### A target maximum atomic spin moment among crystals that contain rhodium

We're looking among 13 crystals that contain rhodium for one with a maximum atomic spin moment of 1.5 μB, give or take 0.1 μB. Each candidate is calculated with PBEsol in Quantum ESPRESSO, one after the other.

From earlier calculations, we already know the density of states near the Fermi level of each candidate:

```
candidate          DOS within 0.2 eV of the Fermi level (states/eV per atom)
AlFePdRh (Pmmm)                                                          0.9
VRh2Sn (I4/mmm)                                                          0.8
Co2RhRu (R-3m)                                                           1.4
MnNiRhGe (F-43m)                                                         0.8
CuRh (WC type)                                                           1.4
Co2RhIr (R-3m)                                                           1.4
Ni4Rh (R-3m)                                                             1.6
AlFeNiRh (Pmmm)                                                          0.9
Co2RhRu2 (R3m)                                                           1.3
Mn2GaRh (P4/mmm)                                                         0.7
MnRh2Sn (Heusler)                                                        0.5
Co2RhRu (P3m1)                                                           1.0
Co4Rh (I4/mmm)                                                           1.2
```

So for crystals that contain rhodium, the earlier results suggest a rule: when the density of states near the Fermi level is higher, the maximum atomic spin moment is mostly smaller. We use that to pick candidates.

1. We start with MnRh2Sn, and its maximum atomic spin moment comes out at 3.7 μB.
2. Since that's too high, we look for a higher density of states near the Fermi level. For Co4Rh the density of states near the Fermi level is 1.2 states/eV per atom, and the result is 1.8 μB.
3. Using a straight line through the two latest results, we'd want a density of states near the Fermi level of about 1.3 states/eV per atom. Among those left, Co2RhRu2 is nearest at 1.3 states/eV per atom, and its result is 1.5 μB.

That meets the target of 1.5 μB within the tolerance, so this crystal is the answer. The search took three runs.